At which biaxial strain in the (10-10) plane does the density of Ga3NO3 (P6_3/m) reach 5.046 g/cm³, within 0.010 g/cm³? We answer this with PBEsol calculations in VASP. Only -2.4, -1.2, 0, +1.2 and +2.4 % are available as settings for the runs.

Our first run uses 0 % and returns 4.924 g/cm³. With the value too low, we turn to -2.4 %, because stretching a crystal usually lowers its density. This run gives 5.048 g/cm³. This lies within the tolerance, so the search stops here after two runs. Interpolating between the runs, exactly 5.046 g/cm³ lies at about -2.36 %.